# Search among crystals of space group Pm for a target transverse speed of sound

The search covers 14 crystals of space group Pm, with a target transverse speed of sound of 2.40 km/s and a tolerance of 0.08 km/s. Calculations are made with MACE-MPA-0 in MACE, one candidate at a time. The candidates are listed with their known mean atomic mass.

```
candidate     mean atomic mass (u)
Pt7IrSi8                       111
TaNbN2                          75
Mg3Hg5O8                        75
CoNiRu2Si4                      54
Ti7IrSi8                        47
La2YScO6                        51
Mg2ZnCdO4                       36
Ni3IrSi2Ge2                     71
NbSi2GeO8                       29
HfW3Si3Ge                      111
NiPdIr2Si3Ge                    88
Hf2SiGeO8                       49
Fe2CoNiB4                       34
HfSi2SnO8                       40
```

Earlier results for crystals of space group Pm show that those with a higher mean atomic mass mostly have a lower transverse speed of sound. This is used to guide the choice of candidates.

1. The first candidate is TaNbN2, with a transverse speed of sound of 2.99 km/s.
2. Too high. A higher mean atomic mass is chosen next, that of NiPdIr2Si3Ge (88 u), which yields 2.67 km/s.
3. The result is too high. Pt7IrSi8, whose mean atomic mass is higher at 111 u, follows and gives 2.42 km/s.

A value of 2.42 km/s is obtained for Pt7IrSi8, meeting the target of 2.40 km/s. Three runs were needed in total.